**Reaching a target volume per atom in SiGe2SnO8 (Cmmm) by varying the strain along [100] under uniaxial stress**

The question addressed by these rigid-ion Morse calculations in LAMMPS 22 Jul 2025 is at which strain along [100] under uniaxial stress the volume per atom of SiGe2SnO8 (Cmmm) equals 9.69 Å³, within a tolerance of 0.01 Å³. Runs can be performed at -1.5, -1, -0.5 and 0 %, and at no settings in between.

We start at 0 %, where the calculation yields 9.74 Å³. At this point the result is too high. It is known that stretching a crystal usually gives it more volume. This points the search toward −0.5 %, where the value is 9.72 Å³.

The last step brought the value closer but not far enough, so −1 % is tried next, with a result of 9.69 Å³. This is within the tolerance of the target, so the search ends here.